**Finding the pressure at which ScAlBi2O6 (P4/mmm) reaches a wanted volume per atom**

This search targets a volume per atom of 12.098 Å³ (within 0.020 Å³) for ScAlBi2O6 (P4/mmm), varying the pressure. All runs use PW91 in SIESTA. Runs can be performed at 0, 2, 4 and 6 GPa, but not at any intermediate setting.

We start at 6 GPa, which gives 11.830 Å³.
The value we have is too low, and pressure lowers the volume per atom. This places the next run at 2 GPa, which returns 12.084 Å³.
This lies within the tolerance, which completes the search.